Finding the biaxial strain in the (0001) plane that gives Mg2ZnO3 (P-3m1) a set birefringence

The task is to set the biaxial strain in the (0001) plane so that the birefringence of Mg2ZnO3 (P-3m1) is -0.0257, give or take 0.0020. We use PBEsol calculations in VASP 6.6.1. Only the following settings are possible for the runs: 0, +1, +2 and +3 %.

We begin with a run at 0 %. It gives -0.0208. The search started at one end of the range, and the result was too high. That leaves only the settings on one side. I chose +2 % for the next run. The result was -0.0361. The last two runs give a linear estimate of about +0.6 %. The nearest available setting is +1 %. It gives -0.0285. The search ends without a match. The target is -0.0257. The results for 0 % and +1 % lie on either side of it, but neither is close enough. The best is +1 %, which gave -0.0285. Linear interpolation puts the target at about +0.6 %.